The aim is to find the biaxial strain in the (0001) plane at which the maximum atomic spin moment of MnB2 (P6/mmm) reaches 2.08 μB, within 0.01 μB, using AM05 calculations in VASP. Runs are possible only at the following settings: -3, -1.5, 0, +1.5 and +3 %.

At 0 %, the first result is 2.12 μB. The result lies above the target. To find out which way to move, a second run is made at +1.5 %, giving 2.15 μB. Next, -1.5 % is chosen as the setting nearest to -2.0 %, where a straight line through the last two runs meets the target. It gives 2.08 μB. With this result inside the tolerance, no further runs are needed.